The question is which of 16 sheets that contain selenium has an electron affinity of 5.40 eV, within 0.07 eV. We calculate the electron affinity with LDA in GPAW 26.7.0, one candidate at a time. Earlier calculations give us the band gap for each candidate. They are collected here:

| candidate | form | band gap (eV) |
|---|---|---|
| HfSeS | turned 180°, S over S | 0.45 |
| WTeSe | 4 layers | 0.61 |
| TaReSe4 | single layer | 1.26 |
| BiSb3Se6 | single layer | 0.50 |
| Sn8TeSe4S3 | single layer | 0.64 |
| Bi3SbSe6 | single layer | 0.63 |
| HfSe2 | 3 layers | 0.17 |
| W3MoSe2S6 | single layer | 1.82 |
| PtSnSeS3 | single layer | 0.87 |
| HfNb2MoSe4S4 | single layer | 0.19 |
| Al4Te2SeS | single layer | 1.60 |
| Pt2SnSe4S2 | single layer | 1.66 |
| Sn4TeSe2S | single layer | 0.38 |
| ZrHfSeS3 | single layer | 0.56 |
| WMo3Se2S6 | single layer | 1.79 |
| PtSnSe4 | single layer | 0.73 |

So for sheets that contain selenium, the earlier results suggest a rule: when the band gap is larger, the electron affinity is mostly smaller. We use that to pick candidates.

1. We start with TaReSe4, and its electron affinity comes out at 4.23 eV.
2. Too low. We go to a smaller band gap and take Sn4TeSe2S, whose band gap is 0.38 eV. That gives 3.76 eV.
3. Against what the rule of thumb suggests, Sn4TeSe2S takes us further from the target, which shows the band gap isn't the whole story. Since that's too low, we look for a smaller band gap. For HfSe2 the band gap is 0.17 eV, and the result is 5.36 eV.

This is close enough to the target of 5.40 eV, so the search can stop with this crystal.